### Finding a crystal with a set volume per atom among crystals of space group Pnma that contain germanium

Candidates: 13 crystals of space group Pnma that contain germanium. Wanted: a volume per atom of 18.2 Å³, allowing 0.3 Å³. Each is calculated in turn with PBE in VASP.

The mean atomic mass of each candidate is already known:

| candidate | mean atomic mass (u) |
|---|---|
| LiTaGeO5 | 42.6 |
| HoNiGe | 98.8 |
| Pd2Ge | 95.2 |
| LuMnGe | 100.8 |
| TiVGe | 57.1 |
| VNiGe | 60.8 |
| HoVGe | 96.2 |
| MnPd3SiGe | 79.2 |
| Pr3NiGe2 | 104.4 |
| Sc3CoSiGe | 49.1 |
| ZrNiGe | 74.2 |
| ErNiGe | 99.5 |
| MgNiGe | 51.9 |

Earlier results for crystals of space group Pnma that contain germanium show that those with a higher mean atomic mass mostly have a larger volume per atom. Used this to choose the next candidate.

For TiVGe, taken first, the calculated volume per atom is 15.2 Å³. Too low, so next a crystal with a higher mean atomic mass: MnPd3SiGe (mean atomic mass 79.2 u), which gives 14.7 Å³. The result for MnPd3SiGe moved away from the target, against the rule of thumb, so mean atomic mass is not all that counts. Carrying on. Result below target. Next candidate Pr3NiGe2, whose mean atomic mass of 104.4 u is higher. It gives 25.2 Å³. Too high, so next a crystal with a lower mean atomic mass: Pd2Ge (mean atomic mass 95.2 u), which gives 15.6 Å³. Linear estimate from the last two results: target near a mean atomic mass of 97.7 u. Closest remaining candidate is HoNiGe (98.8 u). Result: 17.6 Å³. Since the last result is too low, tried LuMnGe (a higher mean atomic mass, 100.8 u) and got 18.3 Å³. This crystal meets the target of 18.2 Å³. Search ended after six runs.